**The maximum atomic spin moment of crystals of space group F-43m compared with a target value**

We look for a crystal with a maximum atomic spin moment of 2.750 μB, allowing 0.080 μB, among 11 crystals of space group F-43m. One candidate at a time is calculated with AM05 in VASP. Earlier calculations give the volume per atom for every candidate, as listed below.

```
candidate	volume per atom (Å³)
MnNiAgGe	13.786
GaFe2Co	11.153
Fe2CoGe	11.100
MnAgPtGe	15.203
MnFeAgGe	13.552
Fe2CoSi	10.527
CoNi2Ru	11.312
CoNi2Cu	10.647
CoNi2Pd	11.663
MnInNiSn	17.261
MnCoNi2	10.879
```

Earlier data on crystals of space group F-43m show a tendency that helps here. Those with a larger volume per atom mostly also have a larger maximum atomic spin moment, and the next candidate is chosen accordingly.

1. The first candidate is CoNi2Cu, with a maximum atomic spin moment of 1.636 μB.
2. That is too low, so the next candidate has a larger volume per atom: MnNiAgGe, with 13.786 Å³. It gives 3.606 μB.
3. Joining the last two results by a straight line, the target falls at a volume per atom of roughly 12.422 Å³. Among those left, CoNi2Pd with 11.663 Å³ is nearest, and its result is 1.942 μB.
4. Because this is too low, we try MnFeAgGe, which has a larger volume per atom (13.552 Å³), and obtain 3.233 μB.

No crystal was found. Taken together, the computed values and the search rule indicate that the wanted volume per atom lies between 11.663 Å³ and 13.552 Å³. None of the candidates not yet computed falls there. Of the crystals computed, MnFeAgGe came closest, with 3.233 μB.